Crystals that contain lanthanum: identification of a crystal with a specified transverse speed of sound

The search covers 11 crystals that contain lanthanum, with the aim of finding a transverse speed of sound of 1.77 km/s (tolerance 0.06 km/s). Candidates were calculated one after another with PET-OMat-S in UPET. The candidates and their known values of mean atomic mass are given in the table below.

<table>
<tr><th>candidate</th><th>structure</th><th>mean atomic mass (u)</th></tr>
<tr><td>LaLuB4C4</td><td>P4/m</td><td>40.52</td></tr>
<tr><td>LaCe2Ir9</td><td>R3m</td><td>179.09</td></tr>
<tr><td>BaLaNi2S6</td><td>Fm-3m</td><td>58.60</td></tr>
<tr><td>LaMn4In8</td><td>I4/mmm</td><td>98.25</td></tr>
<tr><td>LaY</td><td>R-3m</td><td>113.91</td></tr>
<tr><td>La5Pb3Br</td><td>P6_3/mcm</td><td>155.12</td></tr>
<tr><td>LaSnPb2</td><td>P4/mmm</td><td>168.00</td></tr>
<tr><td>La2V2O7</td><td>Fd-3m</td><td>44.70</td></tr>
<tr><td>LaMg</td><td>CsCl type</td><td>81.61</td></tr>
<tr><td>La2MnCoO6</td><td>Fm-3m</td><td>48.77</td></tr>
<tr><td>La2FeO4</td><td>I4/mmm</td><td>56.81</td></tr>
</table>

Earlier results for crystals that contain lanthanum show that those with a higher mean atomic mass mostly have a lower transverse speed of sound. This trend guided the choice of candidates.

The search starts with LaY, which gives 1.95 km/s.

This is above the target, so a crystal with a higher mean atomic mass was chosen next: La5Pb3Br, whose mean atomic mass is 155.12 u. It gives 1.80 km/s.

The result matches the target of 1.77 km/s within the tolerance, so this is the crystal sought.